Selection of crystals that contain molybdenum with a given minimum direct gap

Using LDA (VWN) in FLEUR MaX-R8.1, the minimum direct gap of 15 crystals that contain molybdenum is calculated one candidate at a time until one lies within 0.03 eV of 1.17 eV. Before these calculations, all structures had been relaxed with r2SCAN+D3(BJ).

The mean atomic mass of each candidate is already known and is listed below.

| candidate | structure | mean atomic mass (u) |
|---|---|---|
| WMoSe2S2 | Pm | 83.6 |
| WMo3Se2S6 | Imm2 | 68.5 |
| MoSeS | P6_3mc | 69.0 |
| Mo2SeS3 | P2_1/m | 61.2 |
| WMoS4 | P-6m2 | 68.0 |
| WMoSe4 | Pmmn | 99.3 |
| Mo2TeSeS2 | P3m1 | 77.1 |
| MoS2 | P6_3/mmc | 53.4 |
| MoTeSe | P-6m2 | 100.8 |
| WMoTe2Se2 | P3m1 | 115.5 |
| MoSeS | P-3m1 | 69.0 |
| MoTe4Br | P-1 | 114.4 |
| Mo2SeS3 | P-3m1 | 61.2 |
| WMoSe2S2 | Cm | 83.6 |
| MoS2 | R3m | 53.4 |

Among crystals that contain molybdenum, a higher mean atomic mass has mostly gone with a smaller minimum direct gap in earlier results, and the search uses this as a guide. A first calculation for WMoSe2S2 (Cm) gives 1.32 eV. This is too high, so a crystal with a higher mean atomic mass is next: WMoSe4, with a mean atomic mass of 99.3 u. It gives 1.16 eV. This crystal satisfies the tolerance and is the one looked for, and the search concludes after two runs.